Finding the right share of V replaced by Cr for a chosen volume per atom in TaVC2 (P-6)

The question is simple: for which share of V replaced by Cr does the volume per atom of TaVC2 (P-6) come to 10.651 Å³, within a margin of 0.020 Å³? Calculations with PBE in GPAW supply the answer. Only certain settings are open to the calculations here, namely 0, 33.3, 66.7 and 100 %.

At 66.7 %, the starting point, the result is 10.819 Å³. The result lies above the target. To learn which way to move, we need a second point, so the next run is at 33.3 %. It comes out at 10.986 Å³. That was the wrong direction, so the next run is on the other side, at 100 %, and gives 10.644 Å³. That lies within the tolerance, and no further runs are needed. If we interpolate between the runs, the setting for exactly 10.651 Å³ is about 98.7 %.